**Maximum zone-centre phonon frequency without LO shift among crystals that contain hafnium**

Calculations with MACE-MPA-0 in MACE, done one candidate at a time, are used to find which of 17 crystals that contain hafnium has a maximum zone-centre phonon frequency without LO shift of 767 cm⁻¹ within 20 cm⁻¹.

The table lists the mean nearest-neighbour distance for each candidate, known from earlier calculations.

```json
[
  {"candidate": "ZrHfCN (P2_1/m)", "mean nearest-neighbour distance (Å)": 2.29},
  {"candidate": "HfTi2C2 (P6_3/mmc)", "mean nearest-neighbour distance (Å)": 2.15},
  {"candidate": "CaMgHfGe2 (Cmmm)", "mean nearest-neighbour distance (Å)": 2.75},
  {"candidate": "HfNbN2 (Pmmn)", "mean nearest-neighbour distance (Å)": 2.23},
  {"candidate": "KScHf2O6 (P4/mmm)", "mean nearest-neighbour distance (Å)": 2.18},
  {"candidate": "Sr2HfTiO6 (Amm2)", "mean nearest-neighbour distance (Å)": 2.09},
  {"candidate": "Zr3Hf2Se10 (R-3m)", "mean nearest-neighbour distance (Å)": 2.71},
  {"candidate": "ZrHf2MoN4 (Pmm2)", "mean nearest-neighbour distance (Å)": 2.22},
  {"candidate": "Sr2HfSnO6 (P4/m)", "mean nearest-neighbour distance (Å)": 2.19},
  {"candidate": "ZrHfNb2O8 (P2/m)", "mean nearest-neighbour distance (Å)": 2.19},
  {"candidate": "SrCaHf2O6 (I-42m)", "mean nearest-neighbour distance (Å)": 2.18},
  {"candidate": "ZrHfSiGe (Pm)", "mean nearest-neighbour distance (Å)": 2.62},
  {"candidate": "ZrHfTa2O8 (P-4m2)", "mean nearest-neighbour distance (Å)": 2.06},
  {"candidate": "KScHf2O6 (I-42m)", "mean nearest-neighbour distance (Å)": 2.16},
  {"candidate": "HfNbCN (P3m1)", "mean nearest-neighbour distance (Å)": 2.25},
  {"candidate": "HfNiSi4 (P2/c)", "mean nearest-neighbour distance (Å)": 2.32},
  {"candidate": "Hf4P3C (Pmmm)", "mean nearest-neighbour distance (Å)": 2.46}
]
```

Within crystals that contain hafnium, earlier results link a larger mean nearest-neighbour distance to a lower maximum zone-centre phonon frequency without LO shift in most cases, which guides the choice of candidates.

Hf4P3C comes first. Its maximum zone-centre phonon frequency without LO shift is 437 cm⁻¹. The value is below the target. A candidate with a smaller mean nearest-neighbour distance, Sr2HfTiO6 at 2.09 Å, gives 778 cm⁻¹. With this result, the crystal sought has been found, and the search stops after two runs.